Here's a search for the pressure at which Pb2SeS (R-3m) has a band gap of 0.357 eV (tolerance 0.007 eV). All runs are r2SCAN, done in GPAW 26.7.0. Structural relaxation was done separately, with PBEsol, before any of these values were calculated. For reference, the setup only allows runs at 0, 0.5, 1 and 2 GPa.

The first run, at 0 GPa, gives 0.484 eV. Since the first run used an extreme setting and its value was too high, the search can only move one way from there. The next run, with 1 GPa, gave 0.416 eV.

The linear estimate from the last two runs is about 1.87 GPa. I used the nearest available setting, 2 GPa, and got 0.352 eV. That sits within the tolerance of the target, so no further runs are needed. Total: three runs.